# Matching a prescribed ionisation energy within films with (110) faces

Calculations with HISS in the unnamed plane-wave code, carried out for one candidate at a time, are used to find which of 11 films with (110) faces has an ionisation energy of 6.501 eV within 0.100 eV. A relaxation with HSE06 preceded these calculations and supplied the crystal structures.

From earlier calculations, the candidates have the following values of band gap.

```
candidate      crystal structure    film  band gap (eV)
ZnCN2(110)                 I-42d  12.4 Å          5.145
MgSiO3(110)                 Cmcm   7.7 Å          5.419
HfO2(110)                 Pca2_1   3.6 Å          6.396
ZrO2(110)                 P2_1/c   7.3 Å          6.185
In2GeTe(110)               I-42d   9.0 Å          1.460
CuBSe2(110)                I-42d   5.6 Å          2.294
MoO2(110)               fluorite   8.7 Å          2.897
Pb7Se2S5(110)               C2/m   8.2 Å          1.883
NiMoO4(110)                 Cmcm   9.4 Å          3.891
Cu2SiS3(110)              Cmc2_1  10.9 Å          2.981
Ga2GeTe(110)               I-42d  12.6 Å          1.319
```

Earlier results for films with (110) faces show that those with a larger band gap mostly have a higher ionisation energy. This trend guides the choice of candidates.

Calculated first, Pb7Se2S5(110) has an ionisation energy of 5.304 eV.

The value lies below the target. The search therefore moves to NiMoO4(110), with a larger band gap of 3.891 eV, and obtains 6.874 eV.

The last two results, taken on a straight line, point to a band gap of about 3.414 eV. The closest remaining crystal, Cu2SiS3(110) with 2.981 eV, gives 6.444 eV.

The result matches the target of 6.501 eV within the tolerance, so this is the crystal that was looked for.